Which of 12 crystals of space group C222 that contain oxygen has a band gap of 0.98 eV, within 0.20 eV? To answer this, candidates are calculated one after another using r2SCAN in VASP. Each structure had already been relaxed with PBEsol, and these calculations were performed on the resulting geometries.

The mean atomic mass is already known for every candidate and is listed below.

```
candidate  mean atomic mass (u)
WSi2O6                       37
TiSi2O6                      22
Ti2NbO6                      32
Ti3SiO8                      25
SiC2O6                       16
HfTi2WO8                     49
HfSi2O6                      37
Hf3WO8                       71
ZrSi2O6                      27
Nb3VO8                       38
TiSi3O8                      22
HfTi3O8                      38
```

In earlier work on crystals of space group C222 that contain oxygen, those with a higher mean atomic mass were mostly found to have a smaller band gap. Candidates are picked with this in mind.

The search starts with TiSi3O8, which gives 3.48 eV.

This is too high, so a crystal with a higher mean atomic mass comes next: WSi2O6, whose mean atomic mass is 37 u. It gives 0.96 eV.

With this the search is complete after two runs: this is the crystal required.